Problem: at which biaxial strain in the (010) plane does the static permittivity of MgGeO3 (Cmcm) reach 25.0, within 0.8? Calculations with r2SCAN in the unnamed plane-wave code answer this. The setting must be one of -2, -1, 0, +1 and +2 %, as no other runs are possible.

Run one is made at 0 % and gives 20.5.

Since the value is too low and a single run gives no direction, a second run follows at +2 %, with 32.7.

From the last two runs, a linear estimate gives about +0.7 %. Of the settings available, +1 % is nearest: 24.6.

The search therefore ends here, after three runs, with a result close enough to 25.0.